This search covers 12 films with (010) faces, and the aim is an ionisation energy of 6.4 eV within 0.1 eV. Candidates are calculated one by one with LDA in VASP. Before these calculations, all structures were relaxed with r2SCAN. Each candidate's band gap, known from earlier calculations, appears in the following table.

| candidate | crystal structure | film | band gap (eV) |
|---|---|---|---|
| AlGa3PN3(010) | Cm | 8.3 Å | 1.189 |
| MgV2O6(010) | C2/m | 6.9 Å | 2.635 |
| Cd3SeS2(010) | Imm2 | 12.6 Å | 1.104 |
| RbK2Cl3(010) | Immm | 12.7 Å | 4.663 |
| AlGa2As3(010) | Imm2 | 12.1 Å | 0.836 |
| InAgS2(010) | Pna2_1 | 12.3 Å | 0.966 |
| Al2SiGeO7(010) | Cm | 11.8 Å | 2.904 |
| Sc4InN5(010) | Immm | 9.0 Å | 0.640 |
| PbSO3(010) | P2_1/m | 10.6 Å | 2.992 |
| BeCd4Te3Se2(010) | Cm | 8.7 Å | 1.466 |
| Si2Ge(010) | Imm2 | 11.7 Å, H-capped | 0.853 |
| KCSN(010) | Pbcm | 13.1 Å | 4.000 |

Guiding the choice is a trend seen in earlier results for films with (010) faces, where a larger band gap mostly goes with a higher ionisation energy.

The search opens with Si2Ge(010), which gives 4.6 eV. This is too low, so a crystal with a larger band gap is next: PbSO3(010), with 2.992 eV. It gives 6.4 eV. This crystal is the one the search was looking for, found after two runs.